# Selecting from crystals of three elements a crystal with a wanted band gap

Exercise: which of 16 crystals of three elements has a band gap of 6.055 eV, within 0.200 eV? The band gap is calculated with r2SCAN0 in VASP, one candidate at a time. Before these calculations, the crystal structures were relaxed with PBEsol.

Each candidate's mean atomic mass is available from the start:

| candidate | structure | mean atomic mass (u) |
|---|---|---|
| Ga2InAs3 | P3m1 | 79.84 |
| ZrTiO4 | F-43m | 33.85 |
| TiSnO4 | F-43m | 38.43 |
| Na3LiS4 | P3m1 | 25.52 |
| MgWO4 | Cmcm | 45.36 |
| Sr2TeS | P4/mmm | 83.72 |
| ScGaO3 | R-3 | 32.54 |
| MgSnO2 | P2_1/m | 43.75 |
| GaAgO2 | P6_3/mmc | 52.40 |
| CdCN2 | R-3m | 38.11 |
| FeAsCl | Pmn2_1 | 55.41 |
| Cd2TeS | P3m1 | 96.12 |
| Si5GeN8 | Pm | 23.22 |
| CaClF | P4/nmm | 31.51 |
| GaAl3N4 | Cm | 25.84 |
| Sr4Te3S | Pm-3m | 95.67 |

Earlier results for crystals of three elements show that a higher mean atomic mass mostly goes with a smaller band gap. This guides the choice. The search begins with MgSnO2, giving 3.488 eV. The result is below the target, so we move to a lower mean atomic mass and take Si5GeN8, at 23.22 u. Result: 6.741 eV. Linear estimate from the last two results: a mean atomic mass of about 27.55 u. The closest remaining candidate is GaAl3N4, at 25.84 u. It gives 5.973 eV. This is the crystal sought, found after three runs.